Among 11 crystals that contain nickel, I looked for one with a Young's modulus of 198.99 GPa within 1.00 GPa, calculating the Young's modulus with EAM in LAMMPS 22 Jul 2025 for one candidate at a time.

Earlier calculations provide the mean nearest-neighbour distance for each of the candidates. These values are collected in the table below.

\begin{tabular}{lrr}
\hline
candidate & structure & mean nearest-neighbour distance (Å) \\
\hline
Fe2CoNi2 & Imm2 & 2.4985 \\
Fe4Ni & I4/mmm & 2.4455 \\
Fe4Ni2PdPt & Pmm2 & 2.5566 \\
Fe2CoNi2Pt3 & Fmm2 & 2.5217 \\
CoNi2Pt & Pmmm & 2.4901 \\
Co4NiCu2Pt & P2/m & 2.5112 \\
FeCoNi2 & I-4m2 & 2.5031 \\
FeNi2Pt & Pmma & 2.4828 \\
Ni3Cu5 & Cm & 2.5137 \\
Fe7Co4Ni3 & P4mm & 2.4578 \\
FeCoNi & P2/m & 2.5032 \\
\hline
\end{tabular}

Within crystals that contain nickel, earlier calculations show that the Young's modulus mostly moves against the mean nearest-neighbour distance, such that a larger mean nearest-neighbour distance means a lower Young's modulus. The search followed this trend.

The search opened with Ni3Cu5, which yielded 158.81 GPa.

With the result too low, I selected Fe4Ni, which has a smaller mean nearest-neighbour distance of 2.4455 Å. It yielded 198.51 GPa.

This matches the target of 198.99 GPa within the tolerance, so the search ended here after two runs.